Runs with PET-OMAD-S+D3(BJ) in UPET 0.3.1 determine at which strain along [100] under uniaxial stress the uniaxial stress of Sc2Au2Se3O3 (C2) equals -0.717 GPa, within 0.200 GPa. The available runs cover -1, -0.5, +0.5 and +1 % and no other settings.

A first run at +1 % returns 1.579 GPa. Because more stretching needs more tensile stress, a result that is too high points to -0.5 % as the next setting. That run gives -0.786 GPa. That is within the tolerance, which ends the search after two runs. By interpolation, the runs give about -0.456 % as the setting for exactly -0.717 GPa.